### Looking through manganese-doped crystals for the right substitution energy

The question was which of 11 manganese-doped crystals has a substitution energy of 2.0 eV, within 0.1 eV. I calculated the substitution energy one candidate at a time with PBE in Quantum ESPRESSO.

For each candidate, the distance to the site's neighbours is known from previous calculations:

| candidate | crystal structure | defect | mean distance to neighbours (Å) |
|---|---|---|---|
| Ru4Si3Ge | R3 | Mn-doped, cell of 32 atoms | 2.696 |
| Al2Ru | I4/mmm | Mn-doped, cell of 27 atoms | 2.770 |
| CuInS2 | I-42d | Mn-doped, cell of 32 atoms | 2.393 |
| GaAgSe2 | I-42d | Mn-doped, cell of 32 atoms | 2.564 |
| WSiGe | I4mm | Mn-doped, cell of 27 atoms | 2.648 |
| NiRuSi4 | P4/mmm | Mn-doped, cell of 24 atoms | 2.381 |
| Ga2InN3 | P6_3mc | Mn-doped, cell of 36 atoms | 2.004 |
| VB2 | P6/mmm | Mn-doped, cell of 24 atoms | 2.293 |
| Fe7Co | Im-3m | Mn-doped, cell of 32 atoms | 2.452 |
| Hf2TiC3 | P-3m1 | Mn-doped, cell of 24 atoms | 2.199 |
| TaN | P6_3/mmc | Mn-doped, cell of 32 atoms | 2.253 |

To choose, I relied on what earlier results show for manganese-doped crystals: where the distance to the site's neighbours is larger, the substitution energy is mostly lower.

Mn-doped GaAgSe2 came first and gave 0.5 eV.

Since the result was too low, I moved to a crystal with a smaller distance to the site's neighbours, Mn-doped Hf2TiC3 (2.199 Å), and got 2.7 eV.

Drawing a straight line through the last two points suggests a distance to the site's neighbours of roughly 2.315 Å. The closest remaining candidate is Mn-doped VB2, at 2.293 Å, which gave 1.7 eV.

A straight line through the last two results puts the target at a distance to the site's neighbours of about 2.265 Å. Of the candidates left, Mn-doped TaN comes nearest (2.253 Å), and it gave 2.0 eV.

This one fits, and the search ended after four runs.